We look for the strain along [100] under uniaxial stress that gives SiO2 (P4_32_12) an effective hole mass of 1.754 mₑ, within 0.005 mₑ, using PBEsol calculations in VASP 6.6.1. The available runs cover -1.5, -0.75, 0, +0.75 and +1.5 % and nothing in between.

Starting from -1.5 %, the calculation gives 1.855 mₑ. An extreme setting was tried first, and the result was too high. The settings on the far side of it do not exist, so the search turns to -0.75 %. This run gives 1.820 mₑ. A linear estimate based on the last two runs lands at about +0.66 %, so the next run uses +0.75 %, the nearest available setting. It gives 1.775 mₑ. A linear estimate from the last two results points to about +1.45 %. We run the nearest available setting, +1.5 %, and get 1.753 mₑ. With the target reached within the tolerance, no further runs are needed. In total the search took four runs.